Searching among films with (001) faces for a set value of net spin moment per atom

We look for a crystal among 10 films with (001) faces whose net spin moment per atom is 1.79 μB, to within 0.06 μB. Each candidate is calculated in turn, using PBE in GPAW with local orbitals. Earlier calculations give the density of states near the Fermi level for every candidate. The following table lists them.

```
candidate        crystal structure                     film  DOS within 0.2 eV of the Fermi level (states/eV per atom)
Mn2As(001)                  P4/nmm                   12.6 Å                                                        1.1
Co2Ir(001)                    C2/c                    4.2 Å                                                        1.3
Fe(001)                        bcc                   11.3 Å                                                        1.3
Fe2CuAuBi2(001)                  –   8 Å, Bi at the surface                                                        1.1
MnSi(001)                    P2_13                    6.8 Å                                                        0.6
CoCu2(001)                       –  11 Å, Co at the surface                                                        0.9
Co3Se4(001)                   C2/m                    5.4 Å                                                        0.9
Fe2CuAuP2(001)                   –    8 Å, P at the surface                                                        1.1
Fe2CuAuSb2(001)                  –   8 Å, Sb at the surface                                                        1.1
GaMo4S8(001)                 F-43m                   14.7 Å                                                        0.5
```

The choice of candidates follows a trend seen in earlier results for films with (001) faces. In these, a higher density of states near the Fermi level usually comes with a larger net spin moment per atom.

1. The first candidate is CoCu2(001). Its net spin moment per atom comes out as 0.62 μB.
2. Too low, so we move to a higher density of states near the Fermi level. The candidate is Fe(001), at 1.3 states/eV per atom. The calculation yields 2.50 μB.
3. Too high, so we move to a lower density of states near the Fermi level. The candidate is Mn2As(001), at 1.1 states/eV per atom. The calculation yields 1.75 μB.

This is the crystal that was looked for. No further candidates need to be checked.